The goal is an electron affinity of 0.6 eV, within 0.1 eV, among 10 films with (10-11) faces. Each candidate is calculated in turn, using r2SCAN in VASP 6.6.1. Earlier calculations give the band gap of each candidate, listed below.

```
candidate	crystal structure	film	band gap (eV)
TiFeO3(10-11)	R-3	8.3 Å	0.19
GeSb2Te2Se2(10-11)	R-3m	10.6 Å	0.21
LuInO3(10-11)	R-3	9.2 Å	2.18
CaZn2P2(10-11)	P-3m1	12.3 Å	1.25
La2O3(10-11)	P-3m1	11.8 Å	1.37
C(10-11)	R-3	13.4 Å, H-capped	3.38
MgAl2C2(10-11)	P-3m1	10.5 Å	1.89
B(10-11)	R-3m	4.0 Å	0.18
BaCd2P2(10-11)	P-3m1	3.4 Å	1.62
KSbO3(10-11)	R-3	18.2 Å	3.15
```

Guiding the search is a trend seen earlier in films with (10-11) faces, whose members with a larger band gap mostly show a smaller electron affinity.

We start with TiFeO3(10-11), which gives 3.9 eV. The value lies above the target. Next is KSbO3(10-11), whose band gap of 3.15 eV is larger, and it gives 1.9 eV. Above target, so we choose a larger band gap. C(10-11) (3.38 eV) gives 0.6 eV. Here the search ends, since this is the crystal that was looked for.